# Screening crystals of two elements for a target transverse speed of sound

Which of 8 crystals of two elements has a transverse speed of sound within 0.2 km/s of 2.7 km/s? Candidates are calculated one by one with GFN1-xTB in tblite 0.8.0.

The following values of the volume per atom come from earlier calculations on the candidates.

```
candidate,structure,volume per atom (Å³)
Ge7Sn,Pmn2_1,25.2
GeC,zinc blende,12.4
ZrS2,Pca2_1,20.4
SiSn,zinc blende,27.5
AgBr,zinc blende,31.6
BN,wurtzite,5.9
GeC3,P-4m2,8.6
BeSe,rock salt,15.0
```

The candidates are crystals of two elements. For such crystals of two elements, earlier results link a larger volume per atom with a lower transverse speed of sound in most cases. The choice relies on this link. The first candidate is Ge7Sn, with a transverse speed of sound of 2.3 km/s. To bring the value up, ZrS2 is calculated next, with a smaller volume per atom of 20.4 Å³. It yields 2.8 km/s. With this result the target of 2.7 km/s is met, and the search stops after two runs.